A minimum direct gap to order: choosing from crystals of space group Cmm2

My aim was a crystal with a minimum direct gap of 2.77 eV, within 0.08 eV, chosen from 10 crystals of space group Cmm2. I calculated each candidate's minimum direct gap in turn with PBEsol in VASP.

Before choosing, it helps to look at the volume per atom of the candidates, which earlier calculations have already supplied. The table below gathers them.

```
candidate	volume per atom (Å³)
Mg3HgSe2S2	24.93
Hf2GeSnO8	11.58
Ba2Ti3PbO9	12.71
Al2In2SbP3	24.80
NbVIr2O8	10.66
TaCu3Te2Se2	23.61
Zn3CdSe2S2	22.10
Hf2NbAlO8	11.32
Mg3Zn3Cd2Te8	31.45
Hf2SiGeO8	10.43
```

Earlier results for crystals of space group Cmm2 show that those with a larger volume per atom mostly have a smaller minimum direct gap, and I used this to guide my choice.

The first candidate is Zn3CdSe2S2, and its minimum direct gap comes out as 1.21 eV. That is too low, so next comes a crystal with a smaller volume per atom: Hf2SiGeO8, with 10.43 Å³. It gives 2.74 eV. With this, the search is over: this crystal is the one I was after.